**Matching a wanted mean nearest-neighbour distance within crystals that contain antimony**

Question: which of 10 crystals that contain antimony has a mean nearest-neighbour distance of 2.795 Å, within 0.020 Å? The mean nearest-neighbour distance is calculated one candidate at a time with vdW-DF-C09 in SIESTA. The mean atomic mass is already known for every candidate:

```
candidate             mean atomic mass (u)
Sb2Se3 (P-3m1)                          96
Al2Ga2In4Sb3As5 (Cm)                    87
Sb2S3 (C2/m)                            68
ScSbS2 (C2/c)                           58
InSb3Te6 (R3m)                         125
SnPbSb2 (R3m)                          142
GeSb2Se4 (R-3m)                         90
In3AuSb2Te2 (P-4m2)                    130
In2SbN (P-4m2)                          91
InBSbN (P3m1)                           65
```

Among crystals that contain antimony, a higher mean atomic mass has mostly gone with a larger mean nearest-neighbour distance in earlier results. The search uses this to pick candidates.

First candidate: In2SbN, mean nearest-neighbour distance 2.400 Å. To bring the value up, In3AuSb2Te2 is chosen for its higher mean atomic mass (130 u). Result: 2.802 Å. In3AuSb2Te2 is within tolerance (2.802 Å). Total: two runs.